Matching a chosen formation energy within crystals of space group P-6m2 that contain bromine

Aim: among 9 crystals of space group P-6m2 that contain bromine, find one with a formation energy of -0.2105 eV/atom, within 0.0100 eV/atom. Candidates are calculated one by one with rev-vdW-DF2 in VASP. Values of volume per atom for the candidates come from earlier calculations and are given below.

```
candidate  volume per atom (Å³)
Ga2AsBr                  31.394
MoAsBr                   19.888
WSbBr                    22.184
Ga2SbBr                  30.337
SbTeBr                   29.045
WPBr                     18.389
In2BiBr                  37.481
WMoBr2N2                 14.924
RuAsBr                   20.519
```

Earlier results for crystals of space group P-6m2 that contain bromine show that those with a larger volume per atom mostly have a lower formation energy. This guides the choice here, though the rule is drawn from crystals of space group P-6m2 that contain bromine only.

The first candidate is In2BiBr, with a formation energy of -0.2428 eV/atom. Below the target, so the search moves to a smaller volume per atom. Ga2AsBr, with 31.394 Å³, gives -0.2488 eV/atom. Against the rule of thumb, Ga2AsBr ends up further from the target. Clearly volume per atom is not the only factor. The search goes on. Since the value is too low, Ga2SbBr is chosen for its smaller volume per atom of 30.337 Å³. Its result is -0.2062 eV/atom. Having found the crystal that meets the target, the search stops after three runs.